Using HSE06 in VASP 6.6.1, the band gap was calculated for one candidate at a time, to find which of 10 crystals that contain tin reaches 3.712 eV, within 0.100 eV.

Below, each candidate is listed with its mean nearest-neighbour distance as found in earlier calculations.

| candidate | structure | mean nearest-neighbour distance (Å) |
|---|---|---|
| SnO2 | P6_222 | 1.919 |
| ZnAg2SnS4 | I-42m | 2.425 |
| ZnSnPbSe3 | P3m1 | 2.664 |
| Li2SnN2 | P-3m1 | 2.088 |
| BaSnO3 | cubic perovskite | 2.233 |
| Sr2ZrSnO6 | P4/mmm | 2.205 |
| ZnSnN2 | R-3m | 2.216 |
| ZnCuAgSnSe4 | I-4 | 2.501 |
| Li2SnTe3 | Imm2 | 2.731 |
| CdCu2SnS4 | I-4 | 2.374 |

The choice is guided by earlier results for crystals that contain tin. In these, crystals with a larger mean nearest-neighbour distance mostly have a smaller band gap.

Starting with ZnSnN2, the calculated band gap is 1.972 eV. Too low, so we looked for a smaller mean nearest-neighbour distance. The choice is SnO2, whose mean nearest-neighbour distance is 1.919 Å, and the result is 3.779 eV. That settles it. This crystal is the one looked for, after two runs in total.